### A crystal with the wanted density among crystals that contain copper

Using VASP with r2SCAN+rVV10, I went through 12 crystals that contain copper one at a time to find one with a density of 9.6 g/cm³, within 0.3 g/cm³.

Known mean atomic mass for all candidates:

| candidate | mean atomic mass (u) |
|---|---|
| Cu5Mo (R-3c) | 68.95 |
| ScCuGe (P-62m) | 60.38 |
| CuSnO2 (P4mm) | 53.56 |
| AlCuO2 (R-3m) | 30.63 |
| TiCu4Ag (F-43m) | 68.32 |
| CuAgC4N6 (Amm2) | 25.29 |
| TiCu4Ir (F-43m) | 82.38 |
| CuH4C5SN3 (P2_1) | 14.41 |
| CuCNO (Cm) | 26.39 |
| MgCdCu2O4 (P4mm) | 40.98 |
| Nb3Cu (Cmmm) | 85.57 |
| CuPd (CsCl type) | 84.98 |

Past results on crystals that contain copper point one way. A higher mean atomic mass usually comes with a higher density, and that helps decide what to try. The first run is for MgCdCu2O4: 5.4 g/cm³. That's too low, so next is a crystal with a higher mean atomic mass: TiCu4Ir, at 82.38 u. It gives 11.0 g/cm³. A straight line through the last two results puts the target at a mean atomic mass of about 72.03 u. Among the remaining candidates, Cu5Mo comes nearest, at 68.95 u. It gives 9.4 g/cm³. This result fits, so this crystal is the answer and the search ends.